### Target band gap among crystals that contain scandium

Calculations with PBEsol in VASP 6.6.1 were made, one candidate at a time, to find which of 13 crystals that contain scandium had a band gap of 3.61 eV within 0.09 eV. Each candidate's volume per atom, known from previous calculations, is shown in the table below.

```
candidate             volume per atom (Å³)
MgSc (R-3m)                         23.312
BaScSiH (P-6m2)                     21.826
ScGaHgO4 (R3m)                      12.520
La2Sc8AlInN12 (C2/m)                12.315
ScInN2 (Pmmn)                       11.890
ScTlCu2O4 (P-6m2)                   13.808
Sc4GaN5 (R-3m)                      10.833
Sc2SnPbO6 (R3)                      12.975
ScZn2Al3O8 (R-3m)                   10.048
ScGa3 (Cu3Au type)                  16.588
ScZrPd4 (F-43m)                     16.796
Sc3AlIn3N7 (Cm)                     11.412
ScGaIn2Sb4 (P3m1)                   33.276
```

For crystals that contain scandium, a larger volume per atom had mostly gone with a smaller band gap in earlier results, and this was used to decide which candidate to try.

The calculation for ScGa3, taken first, gave 0.00 eV. Since the value fell short of the target, ScZn2Al3O8, with its smaller volume per atom of 10.048 Å³, was taken next, giving 3.55 eV. The crystal sought had been found, after two runs.